For CeFeSi (P4/nmm), the biaxial strain in the (001) plane was sought at which the density equalled 6.68 g/cm³ to within 0.02 g/cm³. The runs used PBE in VASP. Runs were possible only at the following settings: -3, -1.5, 0, +1.5 and +3 %.

The search began at 0 %, which gave 6.81 g/cm³. The current value was too high, and stretching a crystal usually lowers its density. Accordingly, +1.5 % was chosen as the next setting. Its run gave 6.68 g/cm³. This met the target: at +1.5 % the value was 6.68 g/cm³, after two runs in total.